The shear strain between [001] and [110] at which BAs (zinc blende) reaches a chosen minimum direct gap

Problem: find the shear strain between [001] and [110] for which the minimum direct gap of BAs (zinc blende) is 3.346 eV, within 0.030 eV. Method: calculations with GFN1-xTB, carried out in tblite. Only the settings 0, +1.12, +2.25 and +3.38 % are available for the runs, so the answer has to be one of these.

Starting at 0 %, we obtain 3.498 eV.

Next comes +2.25 %, which gives 3.170 eV. It is chosen because the first run, made at the extreme setting, gave a value that was too high, so only settings on the opposite side are left to try.

A straight line through the last two runs reaches the target at about +1.0 %. The nearest available setting is +1.12 %, which gives 3.350 eV.

That result is close enough to 3.346 eV, and the search stops after three runs.